The goal is the isotropic strain at which CdSe (wurtzite) has a pressure of 0.85 GPa, to within 0.20 GPa. Runs use PBE in the unnamed plane-wave code. Settings available for runs: -2.1, -1.01, -0.65 and +2.78 %. Intermediate values are not covered.

We start at +2.78 % and obtain -3.02 GPa. The value so far is too low. Since compressing the lattice raises the pressure, the next setting is -0.65 %, which gives 0.92 GPa. This is within the tolerance, so the search ends.